## Finding the pressure at which Cu3GeO4 (Cm) has the required mean nearest-neighbour distance

For Cu3GeO4 (Cm), the pressure that gives a mean nearest-neighbour distance of 1.9465 Å, within 0.0030 Å, is sought here with rev-vdW-DF2 in VASP. Calculations can be carried out only at the following settings: 0, 3, 6 and 12 GPa.

The first run, at 3 GPa, gives 1.9370 Å.
To find the direction, a second run is made at 6 GPa, because the first value is too low. The result is 1.9484 Å.
This meets the target of 1.9465 Å within the tolerance, and no further runs are needed after two runs.
Between the runs, interpolation puts the point of exactly 1.9465 Å at about 5.50 GPa.